Calculations with AM05 in VASP were used to find the biaxial strain in the (110) plane that brings the mean nearest-neighbour distance of SiC (zinc blende) to 1.895 Å within 0.001 Å. Within this data set, the setting takes the values 0, +0.5, +1 and +1.5 % only.

The first run, at +1 %, gives 1.892 Å. The result is too low. The side of the next step is fixed by the fact that stretching a crystal usually moves its atoms apart, and the run at +1.5 % gave 1.895 Å. The result agrees with the target of 1.895 Å within the tolerance, so no further runs were made.